A worked search: matching a target density of states near the Fermi level among films that contain vanadium

Using PBE in GPAW 26.7.0, we calculate the density of states near the Fermi level of one candidate at a time, looking among 13 films that contain vanadium for one that gives 0.55 states/eV per atom within 0.03 states/eV per atom.

Before we start, it helps to look at the mean nearest-neighbour distance of each candidate, which is known from earlier calculations.

| candidate | crystal structure | film | mean nearest-neighbour distance (Å) |
|---|---|---|---|
| TiVSi3Ge(100) | C2 | 6.3 Å | 2.52 |
| VO2(001) | rutile | 5.7 Å | 1.78 |
| VW(100) | Cmmm | 6.2 Å | 2.53 |
| VW2Si6(001) | Fmmm | 13.6 Å | 2.54 |
| V4GaS8(001) | F-43m | 14.6 Å | 2.31 |
| VCoSi(100) | Pnma | 8.9 Å | 2.34 |
| NbV2Si6(001) | C222 | 19.4 Å | 2.51 |
| VCo2NiSi2(100) | Pmn2_1 | 7.3 Å | 2.26 |
| VNi2(010) | Immm | 8.9 Å | 2.49 |
| Ta2VC3(001) | Immm | 9.3 Å | 2.12 |
| Ta2VSi6(001) | C222 | 6.5 Å | 2.56 |
| Nb5V2Mn3(010) | – | 11 Å, V at the surface | 2.58 |
| VPt3(111) | Cu3Au type | 4.5 Å | 2.55 |

Earlier results for films that contain vanadium show that those with a larger mean nearest-neighbour distance mostly have a higher density of states near the Fermi level. We can use this to guide our choice.

Starting with TiVSi3Ge(100), we get a density of states near the Fermi level of 0.71 states/eV per atom. The result is above the target. Following the rule of thumb, we move to a smaller mean nearest-neighbour distance and choose VNi2(010) (2.49 Å), which gives 1.33 states/eV per atom. Against our expectation, VNi2(010) gives a result further from the target. Clearly more than the mean nearest-neighbour distance matters here, and we carry on. To bring the value down toward the target, we try Ta2VC3(001), with a smaller mean nearest-neighbour distance of 2.12 Å. The result is 0.54 states/eV per atom. This is within the tolerance of the target, so this crystal is the one we were looking for.